Which of 11 crystals that contain nitrogen has a band gap of 4.809 eV, within 0.200 eV? We calculate the band gap candidate by candidate with HSE06 in Quantum ESPRESSO. The structures come from a prior relaxation with PBEsol. We start from the mean atomic mass, which is known for all candidates:

| candidate | structure | mean atomic mass (u) |
|---|---|---|
| BaSr5H3N3 | P31m | 51.71 |
| LiNO3 | R-3c | 13.79 |
| ScBN2 | P3m1 | 20.95 |
| Li4SiPCN3 | Amm2 | 14.09 |
| Hf2SN2 | P6_3/mmc | 83.41 |
| AlN | wurtzite | 20.49 |
| Al2PN | R3m | 24.74 |
| YN | rock salt | 51.46 |
| NaCNO | R3m | 16.25 |
| Sc2AlB3N6 | P31m | 19.45 |
| Hf2SN2 | P-3m1 | 83.41 |

Among crystals that contain nitrogen, a higher mean atomic mass has mostly gone together with a smaller band gap in earlier results, and the search makes use of this.

We start with AlN. The calculation gives 5.557 eV.

To lower the result, we pick Al2PN, whose mean atomic mass is higher at 24.74 u. The calculation gives 0.168 eV.

Drawing a straight line through the last two results, we expect the target at a mean atomic mass of about 21.08 u. The nearest candidate left is ScBN2 (20.95 u), which yields 3.134 eV.

The search ends here without a match. The results so far and the search rule place the wanted mean atomic mass between 20.49 u and 20.95 u, but none of the untried candidates falls in that range. The closest value comes from AlN, at 5.557 eV.